# Picking a crystal by its band gap from crystals of space group P3m1

Among 8 crystals of space group P3m1, which one has a band gap of 2.88 eV, within 0.10 eV? I find out with r2SCAN calculations in VASP, one crystal at a time. Below is the mean atomic mass of all candidates, known before the search.

```
candidate,mean atomic mass (u)
CdSb2C,92
Al2BN3,18
GaN,42
Be2TeO,40
SiSn2,89
YAl3N4,28
LaYN2,64
GaAl3N4,26
```

To pick candidates, I rely on what earlier results show for crystals of space group P3m1: those with a higher mean atomic mass mostly have a smaller band gap.

1. I begin the search with Be2TeO and obtain 0.00 eV.
2. Too low. The next candidate should have a lower mean atomic mass, so I pick Al2BN3 (18 u), which gives 3.66 eV.
3. The last two results, joined by a straight line, point to a mean atomic mass of about 23 u. I pick GaAl3N4, the nearest remaining candidate with 26 u, which gives 3.91 eV.
4. The result for GaAl3N4 moved away from the target, against the rule of thumb, so mean atomic mass is not all that counts. I continue the search. I need a lower value, so I go to a crystal with a higher mean atomic mass. For YAl3N4, with 28 u, I get 2.83 eV.

This is the crystal I was after, which ends the search.